One at a time, 9 crystals of space group R32 are calculated with rSCAN in VASP until one has a band gap of 1.12 eV, within 0.20 eV. Before these calculations, each structure was relaxed using r2SCAN.

Each candidate's mean atomic mass is known beforehand. The values are as follows.

```
candidate   mean atomic mass (u)
Ga7Te10                    103.8
SrHfAl2O6                   41.6
Au5Sn                      183.9
SrTiAl2O6                   28.5
LaFe3B4O12                  27.1
SrZrAl2O6                   32.9
KBe2BO3F2                   17.1
Ag3BO3                      54.6
Nb3Ga2W3                   121.2
```

Earlier results suggest a rule for crystals of space group R32. Those with a higher mean atomic mass mostly show a smaller band gap, and the next candidate is picked accordingly.

The search starts with Nb3Ga2W3, whose band gap comes out at 0.00 eV.

That is too low, so next comes a crystal with a lower mean atomic mass: Ga7Te10, at 103.8 u. It gives 1.14 eV.

Having found the crystal that meets the target, the search stops after two runs.